# Search over the biaxial strain in the (001) plane for a desired mean nearest-neighbour distance of Zr3GeO8 (I-42m)

For Zr3GeO8 (I-42m), the aim is a mean nearest-neighbour distance of 1.9423 Å within 0.0010 Å. The biaxial strain in the (001) plane is varied, and each setting is calculated with rigid-ion Morse in LAMMPS. The calculations are restricted to the following settings: -1.6, -0.8, 0, +0.8 and +1.6 %.

The first run, at 0 %, gives 1.9498 Å. Because stretching a crystal usually moves its atoms apart, a result that is too high tells us which side of the range to try next. We therefore choose -0.8 % and obtain 1.9430 Å. The result is close enough to the target of 1.9423 Å, and the search stops after two runs.